The search concerns which of 10 crystals that contain oxygen has a mean nearest-neighbour distance of 1.930 Å to within 0.010 Å. Candidates are evaluated one by one using MACE-MPA-0 in MACE 0.3.16. The table below lists the previously known mean atomic mass of each candidate.

```
candidate     structure  mean atomic mass (u)
TiGeO4            I-4m2                 30.75
ZnSnO2             R-3m                 54.02
MgSc2Ga2CdO8         Pm                 35.29
Na3PO4             Pnma                 20.49
HfTiSi2O8            P3                 34.21
HfNb3O8            Imm2                 48.77
ScAlO3               Cm                 23.99
ZrVO4                Pc                 34.36
Sr3Hf2TiO9       P4/mmm                 54.11
SrZr2PbO6          Pmm2                 57.33
```

For crystals that contain oxygen, it is known from earlier results that the mean nearest-neighbour distance is mostly larger where the mean atomic mass is higher. This relation is applied when candidates are chosen.

For SrZr2PbO6, chosen as the starting candidate, the mean nearest-neighbour distance is found to be 2.171 Å.

The result lies above the target, and the next candidate is therefore MgSc2Ga2CdO8, whose mean atomic mass is lower at 35.29 u. A value of 2.006 Å is obtained.

Linear estimation based on the last two results indicates a mean atomic mass of roughly 25.14 u. The candidate nearest to this, ScAlO3 at 23.99 u, results in 1.879 Å.

A linear estimate from the last two results puts the target near a mean atomic mass of 28.53 u. The nearest remaining candidate, TiGeO4, with 30.75 u, yields 1.923 Å.

The target of 1.930 Å is thus met by this crystal, and no further candidates were examined.